The question was at which biaxial strain in the (001) plane the maximum zone-centre phonon frequency without LO shift of Al4Sb3P (P-43m) would be 391.5 cm⁻¹, with a tolerance of 1.0 cm⁻¹. It was answered by runs with PET-OMat-S+D3(BJ) in UPET. At no setting other than -3, -2, -1 and 0 % was a run possible.

A first calculation at 0 % yielded 370.5 cm⁻¹. The value from the first run was too low, and that run had already used a setting at the limit of the range. This left settings on one side only. The run with -1 % gave 377.5 cm⁻¹. A straight line through the last two runs reached the target at about -3.0 %. The nearest available setting, -3 %, gave 391.9 cm⁻¹. The target of 391.5 cm⁻¹ was thereby met within the tolerance, and the search ended after three runs.